**Setting the Poisson's ratio of CaMg2Sb2 (P-3m1) by share of Mg replaced by Cd**

At which share of Mg replaced by Cd does the Poisson's ratio of CaMg2Sb2 (P-3m1) reach 0.227, within 0.004? Calculations with PET-OMAD-S in UPET are used to find out. Runs can be done only at 0, 25, 50, 75 and 100 %, and at no other settings.

The search opens with a run at 50 %. The result is 0.263. This is too high, and the right direction is not yet known. At 75 %, the second run gives 0.284.

Drawing a straight line through the last two results puts the target near 7 %. We run the nearest available setting, 0 %, and get 0.227. This is close enough to 0.227, and the search ends.